Which of 10 crystals that contain carbon has a mean nearest-neighbour distance of 2.2192 Å, within 0.0200 Å? We calculate the mean nearest-neighbour distance one candidate at a time with rev-vdW-DF2 in VASP 6.6.1.

The table below gives the known mean atomic mass of each candidate.

```
candidate,mean atomic mass (u)
TaC (rock salt),96
WSiC2O8 (P3),30
Si3Ge2Pb3C4 (P3m1),75
GaCI (P-3m1),70
CO2 (fluorite),15
GeSnC2 (P-6m2),54
Mo3Ge2Sn2C3 (P3m1),71
Si3SnC6 (R3m),28
Si3PbC (C2/m),61
BaSnCO (P3m1),71
```

For crystals that contain carbon, earlier results indicate that the mean nearest-neighbour distance is mostly larger where the mean atomic mass is higher, and the search made use of this.

1. For the first candidate, Si3PbC, the calculation gives 2.1101 Å.
2. The result is below the target, so Mo3Ge2Sn2C3, with a higher mean atomic mass of 71 u, is calculated next and gives 2.2367 Å.

The search ends with Mo3Ge2Sn2C3, whose result of 2.2367 Å meets the target of 2.2192 Å, after two runs.